At which strain along [100] under uniaxial stress does GeO2 (rutile) attain a uniaxial stress of 2.923 GPa, within 0.500 GPa? The question was addressed by a series of rigid-ion Morse calculations in LAMMPS. Runs can be carried out at -1.6, -0.8, +0.8 and +1.6 % and at no other settings.

At +1.6 %, the first calculation yielded 5.238 GPa. It is known that more stretching needs more tensile stress. Because the current value is too high, +0.8 % was chosen next, and it yielded 2.652 GPa.

The target of 2.923 GPa is thereby met within the tolerance, and the search was stopped. An exact value of 2.923 GPa would be expected at approximately +0.884 %, by interpolation between the runs.